Screening films with (001) faces for a target electron affinity

We look for a crystal among 14 films with (001) faces whose electron affinity is 4.976 eV, to within 0.200 eV. Each candidate is calculated in turn with PBE, using CP2K. These calculations start from structures that had previously been relaxed with r2SCAN. For each candidate, the band gap is already known from previous calculations. The values are:

| candidate | crystal structure | film | band gap (eV) |
|---|---|---|---|
| HfO2(001) | Pnma | 6.5 Å | 4.005 |
| Sc2AlN3(001) | C2/m | 11.8 Å | 0.814 |
| Ag4WO4(001) | I4/mmm | 7.3 Å | 0.157 |
| YN(001) | rock salt | 17.2 Å | 0.161 |
| MgTi2O5(001) | Cmcm | 10.0 Å | 2.211 |
| MgTiO3(001) | C2/m | 6.4 Å | 3.072 |
| RbCl(001) | rock salt | 13.4 Å | 4.800 |
| GeO2(001) | P4_12_12 | 10.8 Å | 2.207 |
| MgC2(001) | I4/mmm | 11.2 Å | 2.388 |
| Al2Si2O7(001) | C2/c | 4.4 Å | 3.734 |
| CsI3(001) | Pnma | 15.7 Å | 1.882 |
| Mg4Zn3O7(001) | C2/m | 13.4 Å | 1.783 |
| SnO2(001) | Pbcn | 13.1 Å | 0.541 |
| SrHfO3(001) | Pnma | 11.5 Å | 3.715 |

In earlier results for films with (001) faces, crystals with a larger band gap were mostly found to have a smaller electron affinity. This is taken into account when selecting the next candidate.

We start with MgC2(001), which gives 4.528 eV.

That is below the target, so we choose CsI3(001), whose band gap of 1.882 eV is smaller. It gives 3.881 eV.

Contrary to the rule of thumb, CsI3(001) lies further from the target than before. So the band gap does not decide alone, and we go on. Since the value is too low, the next candidate is Sc2AlN3(001), with a smaller band gap of 0.814 eV. Its result is 2.738 eV.

Against expectation, the result for Sc2AlN3(001) is further off. The band gap is only a rough guide, and the search proceeds. Since the value is too low, the next candidate is Ag4WO4(001), with a smaller band gap of 0.157 eV. Its result is 4.897 eV.

This crystal therefore meets the requirement, which completes the search.